The goal is a crystal with a minimum optical phonon frequency of 99 cm⁻¹, within 2 cm⁻¹, from among 8 crystals that contain arsenic. Each candidate is computed separately using PBEsol in VASP. The bulk modulus of each candidate is known from earlier calculations and is listed below.

```
candidate     structure  bulk modulus (GPa)
Al4Sb3As           P3m1               56.79
Al5As4P             R3m               74.98
CaAlAsO          P6_3mc               71.91
Al3In2As5           R3m               64.78
Ga3InAs4          P-4m2               63.37
NbRuAs     half-Heusler              203.00
PdAsS             P2_13              121.74
In4AsN3           P-43m              103.74
```

Among crystals that contain arsenic, a higher bulk modulus has mostly gone with a higher minimum optical phonon frequency in earlier results. The choice of candidates follows this.

1. The calculation for CaAlAsO, the first candidate, yields 76 cm⁻¹.
2. This is too low, so a crystal with a higher bulk modulus is next: In4AsN3, with 103.74 GPa. It gives 81 cm⁻¹.
3. To raise the value, a candidate with a higher bulk modulus is taken: PdAsS, at 121.74 GPa. The result is 99 cm⁻¹.

This crystal is the one sought, and the search ends.